This search looks among 13 crystals of three elements for one with an electronic permittivity of 4.71, within 0.10. Candidates are calculated one by one with PBEsol in VASP. We start from known values of the band gap. Earlier calculations give them for all candidates, as listed below.

| candidate | band gap (eV) |
|---|---|
| CsKTe (half-Heusler) | 1.899 |
| SrZn2O3 (Immm) | 1.252 |
| Li4ClF3 (Pm-3m) | 7.433 |
| HfSnO4 (P2_1/c) | 2.546 |
| Mg2SeS (P-4m2) | 2.707 |
| AlAsO4 (I-4) | 4.381 |
| Li2ZrO3 (C2/c) | 3.860 |
| Al2CO (P-6m2) | 1.788 |
| Na4Br3F (Pm-3m) | 4.202 |
| NaLiO (half-Heusler) | 3.017 |
| LiClO3 (P2_1/m) | 5.049 |
| Ca2OsH6 (Fm-3m) | 2.624 |
| Mg3HgSe4 (P-43m) | 1.327 |

Earlier results for crystals of three elements show a trend. Those with a larger band gap mostly have a lower electronic permittivity. We use this to guide the choice.

1. LiClO3 is the first candidate. It gives 2.48.
2. This is under the target. Next is CsKTe, with a smaller band gap of 1.899 eV. The result is 3.61.
3. The result is below the target. The next choice is SrZn2O3, with a smaller band gap of 1.252 eV. It gives 4.64.

This crystal is the one we looked for. The search ends here.